**Finding the strain along [1-100] under uniaxial stress that gives Al2GaIn2P5 (R3m) a target minimum direct gap**

The aim of this search is to find the strain along [1-100] under uniaxial stress at which the minimum direct gap of Al2GaIn2P5 (R3m) reaches 1.214 eV, within 0.020 eV. Each run is an r2SCAN+rVV10 calculation in VASP. The crystal structures used here were relaxed beforehand with r2SCAN. Runs are available only at the following settings: 0, +1.2, +2.4 and +3.6 %.

The search starts at 0 %, where the result is 1.519 eV. The first run used the setting at one end of the available range, and its result was too high. Only settings on one side of it remain, so the next run uses +1.2 %, which gives 1.425 eV.

A linear estimate from the last two results places the target near +3.9 %. The next run is therefore at +3.6 %, the closest setting available, and it gives 1.218 eV. The search is complete after three runs, because this value is within the tolerance.